Which pressure gives Zr2SN2 (P-3m1) a c-axis lattice thermal conductivity at 300 K of 10.10 W/(m K), within 0.20 W/(m K)? This is found by calculation, with PBEsol in Quantum ESPRESSO 7.5. The choice is restricted to 0, 2, 4 and 8 GPa.

Starting at 0 GPa, the value comes out at 8.99 W/(m K). 2 GPa comes next and gives 10.09 W/(m K). The opening run, made at the end of the range, came out too low, which left only one direction to search. That is within the tolerance, so the search ends here.